At which share of Sn replaced by Si does the volume per atom of Sn (diamond) reach 34.434 Å³, within 0.800 Å³? Calculations with PBE in GPAW 26.7.0 should answer this. Calculations can be done at 0, 12.5, 62.5, 75 and 100 % and at no other setting.

A first run at 75 % comes out at 23.894 Å³. The value is below the target. To see which way the setting acts, we try 62.5 % and get 25.803 Å³. The last step helped but fell short, so we go on to 12.5 %, which gives 34.157 Å³. This meets the target, and we stop.